Biaxial strain in the (001) plane needed to reach a target maximum zone-centre phonon frequency without LO shift for BaCaTi2O6 (P4/mmm)

Sought here is the biaxial strain in the (001) plane that gives BaCaTi2O6 (P4/mmm) a maximum zone-centre phonon frequency without LO shift of 785.12 cm⁻¹ within 0.70 cm⁻¹. The values come from PET-MAD-S 1.6+D3(BJ) in UPET 0.3.1. Sampling is restricted to 0, +0.5, +1 and +1.5 %, with nothing in between.

Starting at 0 % yields 780.15 cm⁻¹. A first run at the outermost setting fell short, giving a value that was too low. Settings on the opposite side are all that remain. At +0.5 %, the result is 783.64 cm⁻¹. Moving further in the same direction, a run at +1 % yields 786.92 cm⁻¹. Closest to the target of 785.12 cm⁻¹ is +0.5 %, at 783.64 cm⁻¹, but it still lies outside the tolerance, as does the other neighbouring setting. The two settings, +0.5 % and +1 %, bracket the target. A straight line between their results meets it at about +0.73 %.